# Which of the crystals that contain niobium has the wanted volume per atom

Target: a volume per atom of 21.29 Å³, within 0.20 Å³. Candidates: 14 crystals that contain niobium. Each is calculated in turn with PBE in VASP. For every candidate the mean atomic mass is known in advance:

```json
[
  {"candidate": "NbRuPb2O6", "structure": "P4/mcc", "mean atomic mass (u)": 70.4},
  {"candidate": "Nb2PC", "structure": "P3m1", "mean atomic mass (u)": 57.2},
  {"candidate": "NbV2B3", "structure": "P-3m1", "mean atomic mass (u)": 37.9},
  {"candidate": "NaNbO2", "structure": "P6_3/mmc", "mean atomic mass (u)": 37.0},
  {"candidate": "NbBO4", "structure": "I4_1/amd", "mean atomic mass (u)": 28.0},
  {"candidate": "NbGaPb2O6", "structure": "P4/mmm", "mean atomic mass (u)": 67.3},
  {"candidate": "Nb6CN2", "structure": "P312", "mean atomic mass (u)": 66.4},
  {"candidate": "TaNbSb2", "structure": "Cm", "mean atomic mass (u)": 129.3},
  {"candidate": "KNaNbSbO6", "structure": "Pmmm", "mean atomic mass (u)": 37.3},
  {"candidate": "HfNbN2", "structure": "Pmmn", "mean atomic mass (u)": 74.9},
  {"candidate": "TiNbC", "structure": "P3m1", "mean atomic mass (u)": 50.9},
  {"candidate": "NbW4", "structure": "C2/m", "mean atomic mass (u)": 165.7},
  {"candidate": "Nb5Ni4P4", "structure": "I4/m", "mean atomic mass (u)": 63.3},
  {"candidate": "TiTa2NbO8", "structure": "Cmmm", "mean atomic mass (u)": 52.6}
]
```

In earlier results for crystals that contain niobium, mean atomic mass and volume per atom mostly rise together. A candidate with a higher mean atomic mass is therefore expected to have a larger volume per atom. Starting with NbBO4 gives 9.06 Å³. Since the value is too low, TaNbSb2 is tried next for its higher mean atomic mass of 129.3 u. It gives 21.41 Å³. This is the crystal that was looked for, so the search ends.